Runs with r2SCAN in VASP are used to find the biaxial strain in the (001) plane at which TiV3O8 (P2/m) has a volume per atom of 10.01 Å³, to within 0.01 Å³. Calculations are available only at the following settings: -0.5, 0, +0.5 and +1 %.

At 0 %, the first run yields 9.97 Å³.

The next run uses +0.5 % and gives 10.01 Å³. This choice follows from the value so far being too low, since stretching a crystal usually gives it more volume.

As this falls within the tolerance, the search is complete.